### Finding the share of Sb replaced by As for a target lattice parameter c in AlGaIn2Sb4 (Pmm2)

For AlGaIn2Sb4 (Pmm2), the share of Sb replaced by As is varied until the lattice parameter c reaches 6.2247 Å, within 0.0200 Å. Each value comes from PET-OMat-S in UPET 0.3.1. Only the settings 0, 25, 50, 75 and 100 % are available for runs.

A first run at 0 % yields 6.4264 Å. 25 % is tried next and gives 6.3134 Å. It was the only direction left, because the first run used an extreme setting and its value was too high.

A straight line through the two latest runs hits the target near 45 %, so the next run is at 50 %. It gives 6.2157 Å. This is within the tolerance, so the search ends.